Determination of the biaxial strain in the (0001) plane that yields a prescribed density in Ga2PN (P3m1)

The aim is a density of 4.92 g/cm³ for Ga2PN (P3m1), with a tolerance of 0.02 g/cm³. The required biaxial strain in the (0001) plane is located by a series of PBE calculations in VASP. The settings considered here are restricted to -3, -2, -1 and 0 %.

Starting at 0 %, the calculation gives 4.74 g/cm³.

It is known that stretching a crystal usually lowers its density. With the current value too low, the calculation was therefore repeated at -1 %, which yielded 4.82 g/cm³.

A linear estimate from the last two runs places the target near -2.2 %. The closest setting available is -2 %, and it yields 4.89 g/cm³.

The change was in the correct direction but insufficient. A run further on, at -3 %, yields 4.97 g/cm³.

Between the neighbouring settings -3 % and -2 %, the computed values pass the target of 4.92 g/cm³, but neither is within the tolerance. The smallest deviation is found for -2 %, at 4.89 g/cm³. Interpolating linearly between the two gives an estimate of about -2.4 % for the target.